**A search among crystals that contain titanium for a given Debye temperature**

The target is a Debye temperature of 424.7 K, within 10.0 K. There are 11 crystals that contain titanium to choose from. Each is calculated in turn with PBEsol in GPAW. The table below gives the mean atomic mass of each candidate, which is already known.

| candidate | mean atomic mass (u) |
|---|---|
| TiAs (rock salt) | 61.39 |
| TiOsTe (half-Heusler) | 121.90 |
| TiSi (Cmmm) | 37.98 |
| TiGeO3 (cubic perovskite) | 33.70 |
| TiNb (CsCl type) | 70.39 |
| Mg4TiSnO8 (F-43m) | 27.98 |
| TiTaSi2 (R-3m) | 71.25 |
| TiCr2WC2 (P4mm) | 59.95 |
| TiAlWMo (P4mm) | 88.66 |
| TiAlRu2 (Heusler) | 69.25 |
| TiTaGe2 (R-3m) | 93.52 |

Among crystals that contain titanium, a higher mean atomic mass mostly goes with a lower Debye temperature. This follows from earlier results and guides the search.

We start with Mg4TiSnO8, which gives 630.5 K. Too high. A crystal with a higher mean atomic mass is next. TiAs has 61.39 u and gives 432.7 K. The result is close enough to the target of 424.7 K. This crystal is the answer, found after two runs.